Finding the strain along [010] under uniaxial stress that gives Si5Ge6Sn (Cm) its wanted volume per atom

For Si5Ge6Sn (Cm), we search for the strain along [010] under uniaxial stress that brings the volume per atom to 22.87 Å³, within 0.01 Å³. Each run uses MACE-MPA-0 in MACE. Only the settings -0.5, 0, +0.5 and +1 % are available for a run, and the search stays within them.

We start at +0.5 % and obtain 22.81 Å³.

At this point the value is too low. The next run uses +1 %, because stretching a crystal usually gives it more volume, and it gives 22.86 Å³. This lies within the tolerance, so the search stops after two runs.